At which pressure does the volume per atom of BaSnO3 (R-3) reach 14.71 Å³ within 0.10 Å³? Determined by calculations with PBEsol in Quantum ESPRESSO. The available settings are limited to 0, 5, 10, 15 and 20 GPa.

At 0 GPa: 16.10 Å³. The value so far is too high. Since pressure lowers the volume per atom, the next setting is 5 GPa, which gives 15.34 Å³. A straight line through the last two runs reaches the target at about 9.1 GPa. The nearest available setting, 10 GPa, gives 14.66 Å³. That matches 14.71 Å³ within tolerance, and the search stops here, after three runs.